Target: a band gap of 1.3 eV, within 0.1 eV. Candidates: 14 crystals that contain zinc. Method: r2SCAN in GPAW 26.7.0, one calculation per candidate. The mean atomic mass of each candidate is already known and is listed below.

```
candidate   structure  mean atomic mass (u)
ZnInAsSe          R3m                    84
MgZnSn2As4      I-42m                    78
Zn4SiGeO8         I-4                    35
Zn4SeS3          P3m1                    55
Zn3PbTe4        Pm-3m                   114
ZnCu        CsCl type                    64
Zn3SO2         Cmc2_1                    43
ZnCd3Se4       Pmc2_1                    90
ZnBeS2          P-4m2                    35
MgTi2ZnO6          R3                    28
CaZnIN            R3m                    62
ZrZnCu2       Heusler                    71
Zn3CdTe2S2       P3m1                    78
MnZnS2           P3m1                    46
```

The choice is guided by a trend seen earlier for crystals that contain zinc: those with a higher mean atomic mass tend to have a smaller band gap. First up is Zn3PbTe4, which gives 0.0 eV. Since the value falls short, we turn to ZnCd3Se4, with a lower mean atomic mass of 90 u. The result is 1.2 eV. This crystal meets the target, so the search is done.